Here we want to know what pressure brings the volume per atom of LaGa2BiO6 (P4/mmm) to 11.786 Å³, within a tolerance of 0.030 Å³. Each step is a calculation with SevenNet-l3i5 using SevenNet 0.13.0. Keep in mind that runs can only be done at the following settings: 0, 2.5, 5 and 10 GPa.

The first calculation, at 0 GPa, gives 11.925 Å³. So far the value is too high. Since pressure lowers the volume per atom, the next setting should lie on the side this points to, so we try 5 GPa. It gives 11.620 Å³. From the last two runs, a linear estimate puts the target at roughly 2.3 GPa. We take 2.5 GPa, the nearest available setting, and obtain 11.768 Å³. Here the result matches the target of 11.786 Å³ within the tolerance, and the search ends.

Here is a summary of all the runs, arranged in the order in which they were performed.

```
pressure (GPa)	volume per atom (Å³)
0	11.925
5	11.620
2.5	11.768
```